At what strain along [0001] under uniaxial stress does the mean nearest-neighbour distance of ScAlInN3 (P3m1) reach 2.1832 Å, within 0.0006 Å? To be settled by PBEsol calculations in VASP. Calculations are limited to the settings 0, +1, +2 and +3 %.

At 0 % the result is 2.1707 Å. The result is too low, and stretching a crystal usually moves its atoms apart. Moved to +1 % accordingly, which gives 2.1747 Å. The last two runs, joined by a straight line, meet the target at roughly +3.1 %. Using +3 %, the nearest available, gives 2.1833 Å. Result at +3 % is 2.1833 Å, which is within tolerance. Stopping here, three runs in all.